Which of 13 crystals of two elements has a density of 7.852 g/cm³, within 0.100 g/cm³? We calculate the density one candidate at a time with PBE+D3 in VASP. We already have the mean atomic mass for all candidates, as listed below.

| candidate | structure | mean atomic mass (u) |
|---|---|---|
| InAs | zinc blende | 94.87 |
| TaS2 | CdI2 type | 81.69 |
| HfO2 | P2_1/c | 70.16 |
| CdO | rock salt | 64.20 |
| HoSe | rock salt | 121.95 |
| PbTe | rock salt | 167.40 |
| HfS2 | CdI2 type | 80.87 |
| TaSe2 | CdI2 type | 112.96 |
| BeTe | zinc blende | 68.31 |
| HgSe | zinc blende | 139.78 |
| GaN | wurtzite | 41.87 |
| PbSe | rock salt | 143.09 |
| ScF3 | ReO3 type | 25.49 |

Past results for crystals of two elements point the way: a higher mean atomic mass has mostly come with a higher density, and the choice follows from that.

The first candidate is PbTe, and its density comes out as 8.046 g/cm³.

The result is too high, so the next mean atomic mass should be lower. PbSe has 143.09 u. It gives 8.082 g/cm³.

The result for PbSe moved away from the target, against the rule of thumb, so the mean atomic mass is clearly not all that counts. We carry on with the search. Being too high, this points towards a lower mean atomic mass. The candidate HgSe, with a mean atomic mass of 139.78 u, gives 7.903 g/cm³.

With that, the crystal we were after is found, after three runs.